Among 13 crystals of space group Pmm2, a crystal with a formation energy of -3.611 eV/atom ± 0.100 eV/atom is sought. Candidates are calculated one after another using VASP at the LDA level. Earlier calculations provide the volume per atom for every candidate, as shown below.

| candidate | volume per atom (Å³) |
|---|---|
| AlGaIn2Sb3As | 29.36 |
| MnBeSeS | 18.08 |
| Zr2HfTiO8 | 10.43 |
| KTi2BiO6 | 11.89 |
| TaAgIrMo | 15.33 |
| Ta2O5 | 12.15 |
| Nb3AlPtMo3 | 15.70 |
| NaLaTi2O6 | 11.28 |
| NaTiSeS | 24.67 |
| ZrHfTa2Si4 | 16.33 |
| Hf2TiNbO8 | 10.14 |
| BaSrZr2O6 | 14.13 |
| Zr2Pt2SiGe3 | 16.53 |

The choice of candidates is guided by earlier results for crystals of space group Pmm2, in which a larger volume per atom mostly goes with a higher formation energy.

1. The search begins with Nb3AlPtMo3, giving -0.258 eV/atom.
2. To bring the value down, the search moved to a smaller volume per atom: Hf2TiNbO8, with 10.14 Å³, gave -3.525 eV/atom.

The search concludes with Hf2TiNbO8, for which -3.525 eV/atom is obtained, within tolerance of the target.